# Setting the mean nearest-neighbour distance of AlGaPN (P3m1) through control of biaxial strain in the (0001) plane

This section determines the biaxial strain in the (0001) plane at which the mean nearest-neighbour distance of AlGaPN (P3m1) reaches 2.073 Å, within 0.001 Å. The answer is obtained from PBE calculations in VASP. The available runs are restricted to the settings -0.8, 0, +0.8 and +1.6 %.

At 0 %, the first run yields 2.062 Å.

As the current value is too low and stretching a crystal usually moves its atoms apart, the search moves to +1.6 %. The result there is 2.073 Å.

This meets the target: at +1.6 %, the result is 2.073 Å.